**Crystals of space group Imm2 that contain phosphorus: identification of a crystal with a specified minimum direct gap**

Calculations with GLLB-SC in GPAW were performed for one candidate at a time, to identify which of 11 crystals of space group Imm2 that contain phosphorus has a minimum direct gap of 2.00 eV within 0.05 eV. The calculations used crystal structures that had been relaxed with PBEsol.

The mean atomic mass of each candidate, known beforehand, is listed below.

| candidate | mean atomic mass (u) |
|---|---|
| AlIn2AsP2 | 65.6 |
| Ga3SbAsP | 72.8 |
| GaIn2AsP2 | 72.7 |
| Al2GaAs2P | 50.8 |
| AlGa2As2P | 57.9 |
| Ga3AsP2 | 57.7 |
| GaIn4P5 | 68.4 |
| Ga5As3P2 | 63.5 |
| B3P2N | 18.1 |
| Al2GaP3 | 36.1 |
| GaIn2P3 | 65.4 |

Among crystals of space group Imm2 that contain phosphorus, a higher mean atomic mass has mostly gone with a smaller minimum direct gap in earlier results, and the selection was made accordingly. For Al2GaAs2P, the first candidate, the calculated minimum direct gap is 2.53 eV. The value lies above the target. GaIn2P3, whose mean atomic mass is higher at 65.4 u, was calculated next and gives 1.77 eV. The linear estimate from the last two results is a mean atomic mass of about 61.0 u. The closest remaining candidate is Ga5As3P2, with 63.5 u, and it yields 1.74 eV. The result for Ga5As3P2 moved away from the target, contrary to the rule of thumb, so the mean atomic mass alone does not determine the outcome. The search was continued. Since the value falls short of the target, Ga3AsP2 was taken next because of its lower mean atomic mass of 57.7 u. The result is 2.31 eV. A straight line through the last two points reaches the target at a mean atomic mass of about 60.9 u. Among the candidates not yet calculated, AlGa2As2P (57.9 u) is closest and yields 2.00 eV. This crystal meets the criterion, and the search stops here.